Among 10 crystals with the Heusler structure, we look for one with a density of 10.563 g/cm³, to within 0.200 g/cm³. Each candidate is calculated in turn with PBEsol, using the unnamed plane-wave code.

Each candidate's mean atomic mass is known in advance. Here they are.

```
candidate  mean atomic mass (u)
AlFeCo2                      50
AlCu2Ru                      64
TiTa2W                      148
ZrNbMo2                      94
TiAl2Pt                      74
InFeCo2                      72
CoRu2Sn                      95
Zn2CuAu                      98
VMn2Si                       47
TaNbSi2                      83
```

In earlier results for crystals with the Heusler structure, the mean atomic mass and the density mostly rise together: a higher mean atomic mass tends to come with a higher density. This informs which candidate we take. We start with TaNbSi2, which gives 8.974 g/cm³. That is too low, so we turn to a crystal with a higher mean atomic mass: CoRu2Sn, whose mean atomic mass is 95 u. It gives 11.040 g/cm³. If we draw a straight line through the last two results, the target falls at a mean atomic mass of roughly 92 u. The closest candidate left is ZrNbMo2, at 94 u, which yields 9.159 g/cm³. After three runs, the search ends without a match. Going by the results so far and the rule we used to guide the search, the crystal we want should have a mean atomic mass between 94 u and 95 u. None of the untried candidates lies in that interval. The closest result was that of CoRu2Sn, at 11.040 g/cm³.